At what strain along [110] under uniaxial stress does the density of Pt2Si (I4/mmm) reach 14.868 g/cm³, within 0.010 g/cm³? Calculations with r2SCAN in the unnamed plane-wave code answer this. Calculations can be done for -2, -1, 0, +1 and +2 % and for no other setting.

At -1 %, the result is 15.054 g/cm³. The value so far is too high. Since stretching a crystal usually lowers its density, the next setting is +1 %. It gives 14.922 g/cm³. Assuming a straight line through the last two runs, the target falls at about +1.8 %. The nearest setting, +2 %, gives 14.868 g/cm³. So +2 % is the answer. It gives 14.868 g/cm³, within tolerance.